**The biaxial strain in the (010) plane at which YScSi2O7 (C2) attains a prescribed density**

This section determines, by calculation with PBE in CP2K, the biaxial strain in the (010) plane that gives YScSi2O7 (C2) a density of 3.557 g/cm³ to within 0.005 g/cm³. At settings other than 0, +1, +2 and +3 %, no runs could be done.

A first run is made at +2 %. It gives 3.593 g/cm³.
It is known that stretching a crystal usually lowers its density. With the current value too high, the search therefore moves to +3 %, where the result is 3.556 g/cm³.
The result 3.556 g/cm³ at +3 % lies within the tolerance. The search ends after two runs.
A value of exactly 3.557 g/cm³ corresponds, by interpolation, to about +2.97 %.